The question is at which strain along [111] under uniaxial stress the band gap of Si3As4 (P-43m) comes to 0.506 eV, within 0.010 eV. It was answered by calculations with r2SCAN using GPAW. Only the values -4.5, -3, -1.5 and 0 % can be sampled in the calculations.

The calculation at 0 %, the first of the series, gave 0.658 eV. With the first run placed at the end of the range and its value found to be too high, the settings on one side were excluded. The calculation at -1.5 % followed and gave 0.581 eV. According to a straight line through the two latest results, the target lies at about -3.0 %. At -3 %, the nearest possible setting, 0.505 eV was obtained. This result is within the tolerance, so the search was concluded.